Maximum gap near the Fermi level screening of point defects in crystals that contain gallium against a target value

Which of 8 point defects in crystals that contain gallium has a maximum gap near the Fermi level of 1.956 eV, within 0.050 eV? To answer this, candidates are calculated one after another using r2SCAN in VASP.

The candidates and their distance to the site's neighbours, as obtained in earlier calculations, are tabulated below.

| candidate | crystal structure | defect | mean distance to neighbours (Å) |
|---|---|---|---|
| AlGa4As5 | R3m | Sn-doped, cell of 30 atoms | 2.643 |
| AlGa3Sb4 | P3m1 | Ge-doped, cell of 32 atoms | 2.473 |
| AlGa5As4P2 | Pmm2 | Ge-doped, cell of 24 atoms | 2.457 |
| Al2GaAsP2 | Imm2 | Sn-doped, cell of 30 atoms | 2.569 |
| Al2GaInSb4 | Cm | Cd-doped, cell of 32 atoms | 2.782 |
| GaInCuAgTe4 | I-4 | 20% Hg | 2.813 |
| ScAl2Ga3N6 | Cm | 16.7% C | 2.060 |
| GaCuTe2 | I-42d | Sb-doped, cell of 32 atoms | 2.570 |

Earlier results for point defects in crystals that contain gallium show that those with a larger distance to the site's neighbours mostly have a smaller maximum gap near the Fermi level, and this guides the choice of candidates. Sn-doped Al2GaAsP2 is taken first, and its maximum gap near the Fermi level is 1.730 eV. The value falls short of the target, so the next candidate should have a smaller distance to the site's neighbours. Ge-doped AlGa3Sb4, at 2.473 Å, gives 0.421 eV. The result for Ge-doped AlGa3Sb4 moved away from the target, against the rule of thumb, so the distance to the site's neighbours is evidently not the only factor. The search continues. Since the result is below the target, ScAl2Ga3N6 with 16.7% C is chosen next for its smaller distance to the site's neighbours of 2.060 Å. Its result is 1.934 eV. The search stops at ScAl2Ga3N6 with 16.7% C, whose value of 1.934 eV meets the target of 1.956 eV. In all, three runs were needed.